The search concerns Sr2ZrO4 (I4/mmm) and asks which share of Sr replaced by Ba brings its lattice parameter c to 13.418 Å, within 0.040 Å. The answer is obtained from SevenNet-0 calculations in SevenNet 0.13.0. Calculations are available only at 0, 25, 50, 75 and 100 %.

The first run, at 25 %, gives 13.020 Å. The value lies below the target, but with only one point the direction in which to proceed is undetermined. A run at 75 % gives 13.422 Å. This lies within the tolerance, and no further runs are required. Interpolated between the calculated points, exactly 13.418 Å would be attained at about 74.5 %.